### Finding the biaxial strain in the (10-10) plane at which ZnTe (wurtzite) reached a chosen density

This search looked for the biaxial strain in the (10-10) plane that gave ZnTe (wurtzite) a density of 5.684 g/cm³, within 0.020 g/cm³. The density was calculated with r2SCAN, using the unnamed code. Calculations could be done only for the settings -2.4, -1.2, 0, +1.2 and +2.4 %, and no values between or beyond these were available.

A first run was made at 0 %. It gave 5.605 g/cm³.

At this point the value was too low. From physics, stretching a crystal usually lowers its density. Following this, -2.4 % was run next and gave 5.777 g/cm³.

From a straight line through the two most recent runs, the target lay at about -1.1 %. The next run was made at -1.2 %, the nearest available setting, and gave 5.691 g/cm³.

This met the target of 5.684 g/cm³ within the tolerance, so the search was complete.